At which biaxial strain in its plane does Zr4Se3S5 (single layer) attain an electron affinity of 4.80 eV within 0.01 eV? I address this question with HSE06@PBE in GPAW. Before these calculations, I relaxed the crystal structures with a different method, PBEsol. Calculations were feasible at 0, +0.8, +1.6 and +3.2 % and at no other setting.

I start at +3.2 % and obtain 4.65 eV. My first result, obtained at one limit of the settings, was below the target. With only one direction left to explore, I ran +0.8 % next and obtained 4.77 eV. A straight line through the last two runs reaches the target at about +0.20 %. The nearest available setting is 0 %, which gives 4.81 eV. This is close enough to 4.80 eV to meet the tolerance, and I stopped there.